For InSe (P6_3/mmc), the biaxial strain in the (0001) plane giving an effective hole mass of 0.35 mₑ, to within 0.04 mₑ, was sought through a series of calculations with PBE+D3(BJ) in the unnamed plane-wave code. Calculations could be carried out only at -4.5, -3, -1.5 and 0 %.

The first run, at 0 %, gave 0.12 mₑ.

The first run, at an extreme setting, had fallen short of the target. With only one direction open, -3 % came next. Its result was 0.23 mₑ.

The result had moved toward the target without reaching it, so -4.5 %, further in the same direction, was tried next and gave 0.41 mₑ.

-4.5 % and -3 % were neighbouring settings, and the target of 0.35 mₑ lay between their results, but neither result was within the tolerance. The closer one came from -4.5 %, with 0.41 mₑ. A straight line between the two results reached 0.35 mₑ at about -4.0 %.